Finding the volume per atom at which SrTe (rock salt) reaches a target pressure

For SrTe (rock salt), the aim is to find the volume per atom at which the pressure comes to 0.9 GPa, within 0.2 GPa, using BLYP calculations in VASP. Only the settings 33.855, 35.402, 39.119, 39.65 and 39.917 Å³ were available for the runs.

Starting at 35.402 Å³, the calculation gives 4.8 GPa. It is known that a smaller volume means a higher pressure. With the present value too high, the next run therefore uses 39.119 Å³, which yields 0.8 GPa. The tolerance is satisfied at this point, which concludes the search. Exactly 0.9 GPa would follow, by interpolation between the runs, at about 39.026 Å³.